At which strain along [0001] under uniaxial stress does the c-axis product of resistivity and mean free path of Be (hcp) reach 25.458 ×10⁻¹⁶ Ω m², within 0.400 ×10⁻¹⁶ Ω m²? This is answered with r2SCAN calculations in the unnamed code. Calculations can be carried out only at the following settings: -2.4, -1.2, 0, +1.2 and +2.4 %.

A first run at −2.4 % yields 22.014 ×10⁻¹⁶ Ω m².

With the first run at the end of the available range and its result too low, all remaining candidates lie on one side. 0 % is tried next and gives 25.728 ×10⁻¹⁶ Ω m².

This meets the target of 25.458 ×10⁻¹⁶ Ω m² within the tolerance, and no further runs are needed after two runs.